**Selection of crystals of space group R3m by band gap**

The task is to identify which of 15 crystals of space group R3m has a band gap of 0.767 eV, within 0.090 eV. The band gap is calculated for one candidate at a time with PBEsol in FLEUR. Structural relaxation was carried out in advance with PBE, not with the method used for the values reported here.

Known values of the mean atomic mass for the candidates are as follows.

```
candidate,mean atomic mass (u)
SrTiO3,37
YScGa2N4,41
Cu3AgPt,99
K2TaNbO6,45
ZnCdTeSe,96
HfPbO3,87
TaAlSiC,62
GaIn3Sb2As2,101
InAuTeS,118
Y3Sc3GaN7,41
Y2ScInN4,49
Si4SnC5,29
AlInBiAs,106
HfTi2Ta2N5,71
GaInSb2,107
```

Previous results for crystals of space group R3m suggest that a higher mean atomic mass is mostly accompanied by a smaller band gap. The next candidate is chosen on this basis.

For TaAlSiC, the first candidate, the calculated band gap is 0.000 eV.

With the result too low, a candidate with a lower mean atomic mass is selected, namely SrTiO3 at 37 u. It yields 2.093 eV.

Using a linear estimate from the last two results, the target corresponds to a mean atomic mass of about 53 u. Y2ScInN4 is closest with 49 u, and its calculation yields 0.805 eV.

The search concludes with Y2ScInN4, whose value of 0.805 eV is within tolerance of the target of 0.767 eV.